The share of Sc replaced by In at which YSc2N3 (Cmcm) has the wanted lattice parameter c

The question is which share of Sc replaced by In gives YSc2N3 (Cmcm) a lattice parameter c of 4.792 Å, to within 0.008 Å. I answered it with PET-MAD-S 1.6 calculations in UPET. Runs are only available at 0, 25, 50, 75 and 100 %.

I started at 50 % and got 4.757 Å.

That falls short, and the direction isn't clear from one run. At 75 % I get 4.792 Å.

That is close enough, so the search stops after two runs.